Adjusting the biaxial strain in the (0001) plane to set the mean nearest-neighbour distance of Ti2AlN (P6_3/mmc)

Calculations with AM05 in VASP 6.6.1 were made to find at which biaxial strain in the (0001) plane the mean nearest-neighbour distance of Ti2AlN (P6_3/mmc) would come to 2.229 Å, with a tolerance of 0.001 Å. No settings other than -3, -2, -1 and 0 % could be used for the runs.

At 0 %, the first calculation yielded 2.249 Å. The value obtained so far was too high. Since stretching a crystal usually moves its atoms apart, the next run used -2 %, which gave 2.236 Å. The last two runs, joined by a straight line, pointed to about -3.1 %. The next run was therefore made at -3 %, the nearest setting available, and gave 2.229 Å. With this value inside the tolerance, the search was complete after three runs.